Locating a crystal with a set formation energy among crystals that contain gallium

Objective: a formation energy of -1.25 eV/atom ± 0.08 eV/atom among 14 crystals that contain gallium. Method: PBE in Quantum ESPRESSO 7.5, one candidate per run.

For each candidate, the volume per atom from earlier calculations is as follows.

```
candidate           volume per atom (Å³)
Sc2Al2GaN5 (C2/m)                   9.98
AlGa2BAs2N2 (P3m1)                 14.95
NbGaC2 (P3m1)                      13.77
Ga4BiSb3 (P-4m2)                   30.81
AlGa4N5 (Imm2)                     11.54
GaInO3 (P6_3/mmc)                  11.94
AlGaInAs3 (P3m1)                   25.56
Ga2SiO5 (Pnma)                     11.72
YSc2GaN4 (P4/mmm)                  12.10
LiGaO2 (P4_12_12)                  11.60
ScZn2Ga3O8 (R-3m)                  11.14
GaInSb2 (R3m)                      33.30
AlGaInN3 (I4mm)                    11.21
GaAs (wurtzite)                    23.80
```

In earlier results for crystals that contain gallium, volumes per atom and formation energies mostly moved in the same direction: a larger volume per atom, a higher formation energy. This trend guides the selection here. Run 1: NbGaC2, 0.37 eV/atom. Since the result is above target, Sc2Al2GaN5 is chosen for its smaller volume per atom of 9.98 Å³. It gives -1.20 eV/atom. This crystal meets the target, and no further candidates need to be checked.